The task is to identify, among 11 films with (11-20) faces, one with an electron affinity of 4.3 eV within 0.1 eV. Calculations with LDA in CP2K are carried out for one candidate at a time. The geometries were not relaxed in the present calculations. They had been relaxed earlier with r2SCAN. The table below records the band gap of the candidates, taken from earlier calculations.

| candidate | crystal structure | film | band gap (eV) |
|---|---|---|---|
| ScGaCu2O4(11-20) | P-3m1 | 7.7 Å | 0.9 |
| MgTe(11-20) | wurtzite | 11.4 Å | 2.5 |
| GaAlP2(11-20) | P3m1 | 7.7 Å | 1.8 |
| CdSiSbN(11-20) | P3m1 | 5.9 Å | 0.8 |
| La2SO2(11-20) | P-3m1 | 4.0 Å | 2.6 |
| MgHgTe2(11-20) | R3m | 9.2 Å | 1.3 |
| Ga3In2SbAs4(11-20) | R3m | 6.3 Å | 0.3 |
| Al2In3As5(11-20) | R3m | 4.2 Å | 1.7 |
| Si4C(11-20) | R3m | 3.5 Å | 0.7 |
| ZnS(11-20) | R3m | 3.8 Å | 3.0 |
| CdPbSeS(11-20) | R3m | 8.1 Å | 1.4 |

The choice among the candidates draws on earlier results for films with (11-20) faces, in which those with a larger band gap mostly have a smaller electron affinity. The search started from Al2In3As5(11-20), for which the calculated electron affinity is 3.7 eV. The last result is too low, so a crystal with a smaller band gap was taken next: ScGaCu2O4(11-20), with a band gap of 0.9 eV. It gave 3.8 eV. The result lies below the target. Accordingly, Ga3In2SbAs4(11-20) was selected, whose band gap of 0.3 eV is smaller. Its calculation yielded 4.7 eV. A linear estimate from the last two results suggests a band gap of roughly 0.6 eV. The closest remaining candidate is Si4C(11-20), with 0.7 eV, whose calculation yielded 4.5 eV. Because the result is too high, a candidate with a larger band gap followed, namely CdSiSbN(11-20) with 0.8 eV. The calculated value is 4.3 eV. The result matches the target of 4.3 eV, so this is the crystal that was looked for.